Screening crystals of space group P-43m by volume per atom

Which of 11 crystals of space group P-43m has a volume per atom of 14.21 Å³, within 0.50 Å³? The volume per atom is calculated with PBEsol in ABINIT 10.8.3, one candidate at a time. The mean atomic mass of each candidate is already known and is listed below.

| candidate | mean atomic mass (u) |
|---|---|
| Al4Sb3N | 60.9 |
| Zr4CoIr3Sb4 | 124.0 |
| TaNb3Ru4Sb4 | 112.6 |
| VCu3S4 | 46.2 |
| Al3GaSb4 | 79.7 |
| Ga4AsN3 | 49.5 |
| Na3Li5O4 | 14.0 |
| GaAl3N4 | 25.8 |
| Si5Ge3 | 44.8 |
| Ta3NbRu4Sb4 | 127.3 |
| Zr3SiC4 | 43.7 |

The choice is guided by a trend seen earlier for crystals of space group P-43m: those with a higher mean atomic mass tend to have a larger volume per atom.

The first candidate is Si5Ge3, with a volume per atom of 20.93 Å³. That is too high, so a crystal with a lower mean atomic mass is next: Na3Li5O4, whose mean atomic mass is 14.0 u. It gives 10.49 Å³. Joining the last two results with a straight line suggests a mean atomic mass near 25.0 u. Among those left, GaAl3N4 is nearest with 25.8 u. It comes out at 10.76 Å³. Below target. Next is Zr3SiC4, chosen for its higher mean atomic mass (43.7 u), and it gives 14.56 Å³. That is a match, which ends the search after four runs.